**Tuning the band gap of Th2CeO6 (Immm) through the strain along [001] under uniaxial stress**

To find the strain along [001] under uniaxial stress at which Th2CeO6 (Immm) has a band gap of 2.14 eV, within 0.01 eV, a series of r2SCAN calculations was run in the unnamed plane-wave code. Runs can be performed at -1.6, -0.8, 0, +0.8 and +1.6 %, and at no settings in between.

A first calculation at 0 % returns 2.16 eV. As the result is too high and the direction of change is not yet known, we try -1.6 % next and obtain 2.20 eV. According to a straight line through the previous two runs, the target lies at about +0.80 %. At +0.8 %, the setting closest to this, the calculation gives 2.14 eV. The result lies within the tolerance, and the search is complete after three runs.